Which of 13 films with (110) faces that contain oxygen had an ionisation energy of 7.802 eV, within 0.200 eV? To find out, we calculated the ionisation energy of one candidate at a time, using HSE06 in the unnamed code. The following table shows the band gap for each candidate, taken from earlier calculations.

| candidate | crystal structure | film | band gap (eV) |
|---|---|---|---|
| Sr2SnO4(110) | Cmce | 10.4 Å | 3.79 |
| MgSiO3(110) | Cmcm | 5.2 Å | 5.37 |
| Mg2V2O7(110) | C2/m | 15.1 Å | 4.42 |
| SnO2(110) | Pbcn | 7.3 Å | 3.14 |
| TiO2(110) | Pbcn | 3.5 Å | 4.94 |
| SiO2(110) | rutile | 8.9 Å | 5.63 |
| Mn2As2O7(110) | C2/m | 5.2 Å | 3.69 |
| AlWO4(110) | C2/m | 9.7 Å | 2.24 |
| MoO2(110) | fluorite | 8.7 Å | 1.98 |
| Ba3ZnN2O(110) | P4/mmm | 14.4 Å | 1.26 |
| ZrO2(110) | P2_1/c | 7.3 Å | 5.42 |
| ScTaO4(110) | P2/c | 3.7 Å | 5.33 |
| Ba2Sn3O8(110) | C2/m | 11.4 Å | 3.60 |

We used a trend seen in earlier results for films with (110) faces that contain oxygen: those with a larger band gap mostly had a higher ionisation energy. This guided which candidate we picked.

The search started with Mn2As2O7(110). The calculation gave 7.524 eV.

This was too low, so next we chose a crystal with a larger band gap: Sr2SnO4(110), whose band gap is 3.79 eV. It gave 6.033 eV.

The calculation for Sr2SnO4(110) moved away from the target. This went against the rule of thumb, so the band gap did not tell the whole story. The search continued. We were below the target. Following the rule of thumb, we tried MgSiO3(110), whose band gap of 5.37 eV is larger. The result was 7.838 eV.

Its result fell within the tolerance of the target, and we ended the search after three runs.